# Searching among crystals that contain cobalt for a given density

One of 10 crystals that contain cobalt is wanted whose density is 6.101 g/cm³ within 0.200 g/cm³. The density comes from PBEsol runs in VASP, one crystal per run.

Already available for every candidate is its mean atomic mass:

| candidate | mean atomic mass (u) |
|---|---|
| Co2SbAsSe2 (P2_1) | 79 |
| CaZrCo2O6 (R32) | 35 |
| MnCoNi5Pd (Pmm2) | 64 |
| TiCo2PtSi4 (Pm) | 59 |
| AlCo3Cu (P2/m) | 53 |
| Co3Pd (P4/mmm) | 71 |
| Co3Ni3Sn4S4 (Cm) | 68 |
| Co4OsN4 (P-43m) | 54 |
| Sc2CoNiO6 (P4mm) | 30 |
| CoNiPt2Si2 (R3m) | 94 |

Guide for the choice: in earlier results for crystals that contain cobalt, the density was mostly higher where the mean atomic mass was higher. Starting with Co3Pd, the density comes out at 10.189 g/cm³. Too high, so next comes a crystal with a lower mean atomic mass: Sc2CoNiO6, at 30 u. It gives 4.789 g/cm³. From the last two results, a linear estimate puts the target near a mean atomic mass of 40 u. The next candidate is therefore CaZrCo2O6, with 35 u. It gives 5.963 g/cm³. That is the crystal sought. Search complete after three runs.